## Which share of Al replaced by Ga gives AlN (rock salt) the mean nearest-neighbour distance we want?

Calculations with PET-OMat-S, run in UPET 0.3.1, are used here to find the share of Al replaced by Ga that brings the mean nearest-neighbour distance of AlN (rock salt) to 2.1156 Å within 0.0050 Å. Not every setting is open to calculation. Runs can be carried out at 0, 25, 50, 75 and 100 % only.

At 100 %, the starting point, the result is 2.1377 Å. With the first run at a limit of the range and its value too high, the remaining candidates all lie on one side. Trying 50 % next gives 2.0874 Å. A straight line through the last two runs reaches the target at about 78 %. The nearest available setting is 75 %, which gives 2.1136 Å. That is within the tolerance, so the search ends after three runs.